Target: a band gap of 2.54 eV for MgSc6HfO12 (C2), give or take 0.08 eV. The setting to find is the share of Sc replaced by In. Calculations are done with PBE in Quantum ESPRESSO. The available settings are 0, 33.3, 50, 83.3 and 100 %. There are no runs at any other setting.

We start at 33.3 %. That gives 2.71 eV.

That is too high, and one run does not tell us which way to go. So a second run at 50 %: it gives 2.51 eV.

That meets the target of 2.54 eV within the tolerance, which ends the search.